We calculate the density of states near the Fermi level of TiAg (P4/nmm) with LDA in the unnamed plane-wave code at several values of the thickness of a film with (100) faces, and stop when it reaches 1.10 states/eV per atom within 0.03 states/eV per atom. We restrict the search to 4.3, 5.7, 7.1 and 8.5 Å, since the setup allows runs at these settings only.

The first run, at 7.1 Å, gives 0.91 states/eV per atom. This is too low, and one run does not show which way to go, so we make a second run at 4.3 Å. It gives 1.35 states/eV per atom. With the target bracketed by 4.3 Å and 7.1 Å, we choose 5.7 Å next and obtain 1.10 states/eV per atom. That meets the tolerance, and the search for 1.10 states/eV per atom ends here.

We list the runs from this report in the table below, keeping the order in which they were made.

```
thickness (Å)  DOS within 0.2 eV of the Fermi level (states/eV per atom)
7.1                                                                 0.91
4.3                                                                 1.35
5.7                                                                 1.10
```